To find the share of Ti replaced by Ge that brings the volume per atom of TiO2 (P6_222) to 18.0 Å³ (within 0.2 Å³), I ran a series of MACE-MPA-0 calculations with MACE 0.3.16. For this one, runs can be done at 0, 33.3, 66.7 and 100 % and nowhere in between.

I started at 100 %, which gives 16.8 Å³. Too low on the first try, and that try was already at one end of the range. So the remaining candidates all lie on one side, and the next run uses 66.7 %, giving 18.0 Å³. That meets the target within the tolerance, and the search ends here.